**Which pressure gives ZnSiN2 (P-6m2) the desired lattice parameter c**

The goal is a lattice parameter c of 5.22 Å for ZnSiN2 (P-6m2), within 0.01 Å. We vary the pressure and calculate with PBE+D4 in VASP 6.6.1. Calculations are available only at 0, 3, 6 and 12 GPa.

The first run, at 0 GPa, gives 5.39 Å.

The current result is too high. It is known that pressure usually shortens the lattice parameters. The search therefore moves to 3 GPa, which gives 5.30 Å.

A straight line through the last two points meets the target near 5.7 GPa. We take 6 GPa, the nearest setting, which gives 5.22 Å.

The tolerance is met, and the search ends here.